# Screening crystals that contain bismuth by formation energy

This exercise looks for a formation energy of −1.881 eV/atom, within 0.070 eV/atom, among 11 crystals that contain bismuth. Candidates are run one after the other with PBE in VASP.

For each candidate the mean nearest-neighbour distance is already known from previous calculations, as shown below.

| candidate | structure | mean nearest-neighbour distance (Å) |
|---|---|---|
| Sr4Hf4Pb4BiAs | P1 | 2.9375 |
| Ba8Bi2AsP | Amm2 | 3.4480 |
| TiRu2BiO6 | R3 | 2.0292 |
| ScFeBi2O6 | R3 | 2.0712 |
| K4BiSbO5 | Amm2 | 2.2915 |
| Bi2TeS2 | I4_1md | 2.6887 |
| KTi2BiO6 | P4/mmm | 2.1133 |
| Cs2PdBiAs | Amm2 | 3.0201 |
| VBiN2F2 | Cmmm | 2.0014 |
| Ca2FeMoBi4 | P-4m2 | 3.0126 |
| Li2NbBiO6 | R-3 | 1.9880 |

Earlier results for crystals that contain bismuth suggest a rule. Those with a larger mean nearest-neighbour distance mostly show a higher formation energy, and this steers the choice.

Starting with TiRu2BiO6, we get −1.383 eV/atom. This is too high, so the next candidate has a smaller mean nearest-neighbour distance: Li2NbBiO6, with 1.9880 Å. It gives −1.894 eV/atom. This crystal is the one that was looked for, and the search ends.